Question: which of 13 crystals that contain gallium has an elastic constant C12 of 64.93 GPa, within 5.00 GPa? The elastic constant C12 is calculated for one candidate at a time, with r2SCAN in the unnamed code.

Earlier calculations give the formation energy of each candidate:

```
candidate	formation energy (eV/atom)
GaIn3Sb4 (P-43m)	-0.2311
GaInCdTe4 (I-4)	-0.4935
ScGaN2 (P4/mmm)	-1.0911
Mg2GaAgSe4 (I-42m)	-1.0010
MgGaInO4 (R3m)	-2.2518
GaCd2CuS4 (I-42m)	-0.7539
Al3GaO6 (R-3)	-2.9123
AlGaIn2O6 (P-6m2)	-2.2577
LaGaRu (P4/nmm)	-0.6065
Ga4Sb3As (P-43m)	-0.2661
Al3Ga2InP6 (P31m)	-0.5998
Ga4Sb3P (P-43m)	-0.2546
AlGa3O6 (R3)	-2.3749
```

Among crystals that contain gallium, a higher formation energy mostly goes with a lower elastic constant C12, according to earlier results. The choice follows this.

First candidate: Ga4Sb3P, with an elastic constant C12 of 41.02 GPa. The result lies below the target. The next candidate therefore has a lower formation energy: LaGaRu, at -0.6065 eV/atom, which gives 64.78 GPa. It meets the target of 64.93 GPa. This is the crystal sought.